# Finding the number of layers that gives WS2 (R3m) a chosen minimum direct gap

We look for the number of layers at which the minimum direct gap of WS2 (R3m) reaches 1.883 eV within 0.010 eV, and answer this with LDA calculations in PySCF 2.15.1. A relaxation with PBE+D3(BJ) provides the crystal structures used here. The available settings are 1, 2, 3 and 4 layers, and no others.

At 1 layer, the first run yields 1.985 eV. A first result above the target at the outermost setting leaves only one direction open. The search therefore turns to 3 layers and finds 1.801 eV. The target falls between the results for 1 layer and 3 layers. We calculate at 2 layers, which lies in that interval, and obtain 1.885 eV. This lies within the tolerance of the target, so the search ends.

The following table gathers all runs from this section in the order of their execution.

```
layers,minimum direct gap (eV)
1,1.985
3,1.801
2,1.885
```